## Finding the biaxial strain in the (11-20) plane that gives K3I2Cl (P-3m1) the wanted minimum direct gap

To find at which biaxial strain in the (11-20) plane the minimum direct gap of K3I2Cl (P-3m1) comes to 3.656 eV, within 0.009 eV, we ran calculations with WC in FLEUR MaX-R8.1. Before these calculations, the structures were relaxed with r2SCAN. Runs are possible at -2.4, -1.2, 0, +1.2 and +2.4 % and at no other setting.

The first run, at 0 %, gives 3.787 eV. Since the result is too high and the direction is not known from a single run, we try +2.4 %. This gives 3.651 eV. This meets the tolerance, and no further runs are needed.